The question here is which of 11 crystals that contain thallium reaches a bulk modulus of 18.59 GPa, within 2.00 GPa. Candidates are calculated one after the other with PET-OMAD-S, using UPET.

Listed below is the formation energy for each candidate, known from calculations carried out earlier.

```
candidate	formation energy (eV/atom)
TlCu2Se2 (I4/mmm)	-0.2364
Tl2Pt10AsP (Pmmm)	-0.1945
SrTl (CsCl type)	-0.4719
Tl2PdSi2 (P-3m1)	0.1483
GaTlAsP (R3m)	-0.0495
AlTlAsP (P3m1)	-0.0924
Sr2Zn4InTl (R-3m)	-0.1725
TlPbI3 (cubic perovskite)	-0.5825
Tl2Bi2Te3Se (Cm)	-0.3084
InTlTeS4 (I-4)	-0.2244
TlCd2AgSe4 (I-42m)	-0.3476
```

Among crystals that contain thallium, earlier results suggest that a higher formation energy mostly goes with a higher bulk modulus. The search uses this to choose the next candidate. The search begins with AlTlAsP, which gives 61.12 GPa. That is above the target. The next candidate therefore has a lower formation energy: TlCu2Se2, at -0.2364 eV/atom, which gives 44.26 GPa. Drawing a straight line through the last two points gives a formation energy of roughly -0.4556 eV/atom for the target, and the nearest remaining candidate, SrTl (-0.4719 eV/atom), yields 26.95 GPa. To bring the result down, the search picks a crystal with a lower formation energy: TlPbI3 (-0.5825 eV/atom). It gives 19.55 GPa. This crystal meets the target of 18.59 GPa, which ends the search.